Searching crystals that contain zinc for a wanted Debye temperature

The task: among 12 crystals that contain zinc, find a crystal with a Debye temperature of 239.15 K, within 4.00 K. LAMMPS 22 Jul 2025 with Stillinger-Weber calculates one candidate after another.

Earlier calculations provide the following values of the volume per atom for the candidates.

```
candidate,structure,volume per atom (Å³)
ZnCd3TeSe2S,Cm,27.114
Zn5CdTe5S,P3m1,27.573
ZnCd3TeSe3,Amm2,27.889
ZnCdTe2,I-42d,31.064
ZnS,R3m,19.749
ZnCd8Hg3Se10S2,P1,26.871
Zn4CdTe4Se,R3m,28.180
Zn2Cd2TeSeS2,Amm2,25.112
Zn4TeSeS2,Pmm2,22.844
ZnHg3Se4,Cm,26.703
Zn6Te5Se,P31m,27.341
Zn3TeSe2,Imm2,24.741
```

The choice follows a trend from earlier results for crystals that contain zinc: those with a larger volume per atom mostly have a lower Debye temperature.

The search starts with Zn3TeSe2, whose Debye temperature comes out as 283.17 K. This is too high, so the next candidate has a larger volume per atom: Zn4CdTe4Se, with 28.180 Å³. It gives 215.06 K. The last two points, on a straight line, place the target near a volume per atom of 26.964 Å³. We choose ZnCd8Hg3Se10S2, whose volume per atom of 26.871 Å³ comes closest, and obtain 239.66 K. That matches the target of 239.15 K, and the search stops after three runs.